Tuning the volume per atom of CoMoSi (half-Heusler) through the biaxial strain in the (001) plane

We look for the biaxial strain in the (001) plane that brings the volume per atom of CoMoSi (half-Heusler) to 13.56 Å³, with a tolerance of 0.02 Å³. The calculations use PBEsol as implemented in GPAW 26.7.0. The calculations are limited to a fixed set of settings, namely -3, -2, -1 and 0 %.

The search begins at -3 %, with a result of 13.44 Å³. So far the value is too low. Since stretching a crystal usually gives it more volume, the next run moves to the side that this points to, with -1 %, and gives 13.70 Å³. From a linear estimate based on the last two runs, the target lies at about -2.1 %. Running at -2 %, the nearest available setting, yields 13.56 Å³. This is close enough to the target of 13.56 Å³, within the tolerance, and the search ends after three runs.